**Candidates from films that contain indium with a target surface energy**

One candidate at a time, the surface energy of 8 films that contain indium is calculated with PET-OMat-S in UPET until one comes to 0.272 J/m², within 0.030 J/m². Earlier calculations give the mean nearest-neighbour distance of each candidate:

```
candidate	crystal structure	film	mean nearest-neighbour distance (Å)
In4As2PN(11-20)	R3m	6.1 Å	2.4418
Y2AlInN4(11-20)	P3m1	3.6 Å	2.0050
In2SbP(11-20)	P3m1	8.7 Å	2.6309
Al3Ga2InN6(010)	Cm	14.4 Å	1.9052
Al2GaIn2P5(11-20)	R3m	6.0 Å	2.3952
Ta4InTe4Se4(001)	F-43m	11.2 Å	2.6309
Ga5InAs3P3(10-10)	P31m	12.0 Å	2.4090
InTl(11-20)	R-3m	10.4 Å	3.2930
```

Trend from earlier results, limited to films that contain indium: larger mean nearest-neighbour distance, mostly lower surface energy. Candidates are picked accordingly.

Run 1 is Al3Ga2InN6(010). Its surface energy is 1.883 J/m². This is too high, so the next candidate has a larger mean nearest-neighbour distance: In2SbP(11-20), with 2.6309 Å. It gives 0.301 J/m². In2SbP(11-20) gives 0.301 J/m², which meets the target of 0.272 J/m². The search took two runs.